# A search among crystals that contain silicon for a prescribed minimum direct gap

Among 9 crystals that contain silicon, we seek one with a minimum direct gap of 4.74 eV to within 0.10 eV, calculating the minimum direct gap with optB88-vdW in CP2K 2026.2 for one candidate at a time. Previously computed values of the mean nearest-neighbour distance are collected for all candidates in the following table.

| candidate | mean nearest-neighbour distance (Å) |
|---|---|
| Zn2SiGeP4 (I-4) | 2.32 |
| HfSi3O8 (C2/m) | 1.82 |
| Zn2SiGeAs4 (I-4) | 2.44 |
| Si3Ge2 (Imm2) | 2.39 |
| SrCaSi (Pnma) | 3.10 |
| LiInSi (half-Heusler) | 2.73 |
| Lu2Si2O7 (C2/m) | 1.74 |
| SiGeSnN4 (Cm) | 1.93 |
| CdSiAs2 (I-42d) | 2.48 |

Previous results for crystals that contain silicon reveal an inverse correlation: those with a larger mean nearest-neighbour distance mostly exhibit a smaller minimum direct gap. This informs the order of evaluation.

The search starts with SiGeSnN4, yielding 0.94 eV. The result is below the target, so Lu2Si2O7, with a smaller mean nearest-neighbour distance of 1.74 Å, is calculated next and gives 4.78 eV. Agreement with 4.74 eV is achieved within the tolerance, identifying this crystal as the one sought.